**Finding the biaxial strain in the (0001) plane that gives KNbO3 (R3m) the band gap we want**

We run VASP 6.6.1 with LAK on KNbO3 (R3m) and change the biaxial strain in the (0001) plane until the band gap lands on 2.87 eV, within 0.01 eV. The runs are limited to -2, -1, 0, +1 and +2 %, and nothing in between.

Running first at +2 %, we get 2.92 eV. Starting at an end of the range, we get a value that is too high. That leaves one direction to search in. 0 % comes next and gives 2.82 eV. A straight line through our last two results says about +1.0 %. We pick +1 %, the setting nearest to it, and get 2.87 eV. That is within the tolerance, so we stop here after three runs.

Below, the runs appear in the order we made them, each one as described above.

```
strain (%)  band gap (eV)
2                    2.92
0                    2.82
1                    2.87
```